My aim is a crystal among 9 films that contain sulfur with an ionisation energy of 5.68 eV, give or take 0.09 eV. I run PBEsol calculations in the unnamed code for one candidate after another.

The table below gives the band gap of each candidate, as known from earlier calculations.

```
candidate	crystal structure	film	band gap (eV)
PbSnS2(10-10)	R-3m	7.1 Å	0.7
MgZn4Se4S(11-20)	R3m	4.0 Å	2.5
Zn5Se2S3(100)	C2	17.3 Å	1.3
LiCuS(101)	P4_2/mmc	6.4 Å	0.9
Zn2SeS(11-20)	P3m1	9.7 Å	2.2
Be3CdSeS3(11-20)	R3m	7.2 Å	2.3
Cd4As2S(11-20)	P3m1	8.9 Å	0.9
Zn2CdHgS4(11-20)	P3m1	7.9 Å	1.8
LaSO(110)	Cmce	8.0 Å	1.9
```

To choose the next candidate, I relied on earlier results for films that contain sulfur: in these, a larger band gap mostly comes with a higher ionisation energy.

Starting with Zn2CdHgS4(11-20), I get 5.97 eV for the ionisation energy. The value is above the target. I therefore chose LiCuS(101), with its smaller band gap of 0.9 eV, and got 3.54 eV. Since the result is too low, I moved to Zn5Se2S3(100), whose band gap is larger at 1.3 eV. The result is 5.73 eV. With this result, I have found the crystal I was looking for, after three runs.